The task is to find, among 13 crystals that contain nitrogen, a crystal whose elastic constant C44 is 43.37 GPa within 5.00 GPa. Each candidate is computed in turn with MACE-MPA-0 in MACE.

From earlier calculations we already have the volume per atom for every candidate:

```
candidate           volume per atom (Å³)
TiNbW3N5 (P3m1)                   10.011
Hf4CN3 (Pm-3m)                    11.737
BaLi4N2 (I4_1/amd)                15.179
Zr2HfTiN4 (P4mm)                  11.547
Hf5CN4 (I4/m)                     11.752
ZrTaNb4N6 (P3m1)                  11.127
W2MoN3 (R32)                       9.847
TaV4CN4 (P3m1)                     9.376
Hf4CN (I-4m2)                     15.891
HgSiPN (P3m1)                     17.824
CdCN2 (R-3m)                      13.751
HfTaN (P4/nmm)                    14.540
Ta3NbN4 (P3m1)                    12.699
```

To guide the choice, we use a trend from earlier results for crystals that contain nitrogen: those with a larger volume per atom mostly have a lower elastic constant C44.

We begin with Zr2HfTiN4 and obtain 105.35 GPa.

To bring the value down, CdCN2 is calculated (volume per atom 13.751 Å³, larger): 17.13 GPa.

The last two results, joined by a straight line, point to a volume per atom of about 13.095 Å³. Nearest among those left is Ta3NbN4 (12.699 Å³), which yields 40.13 GPa.

Since this crystal meets the target, the search is complete after three runs.